**Worked example: tuning the lattice parameter c of Ta2MoO8 (Cmm2) through the pressure**

Suppose we need Ta2MoO8 (Cmm2) with a lattice parameter c of 3.8258 Å, within 0.0040 Å. Which pressure achieves this? Calculations with PET-OMat-S in UPET 0.3.1 will tell. Calculations are available only at the following settings: 0, 5, 10 and 15 GPa.

At 0 GPa, the first result is 3.9146 Å. Physics tells us that pressure usually shortens the lattice parameters. With the current value too high, the search moves to 5 GPa, which gives 3.8798 Å. The linear estimate from the last two runs is about 12.8 GPa. Taking the nearest setting, 15 GPa, we find 3.8285 Å. With this result inside the tolerance, the search ends after three runs.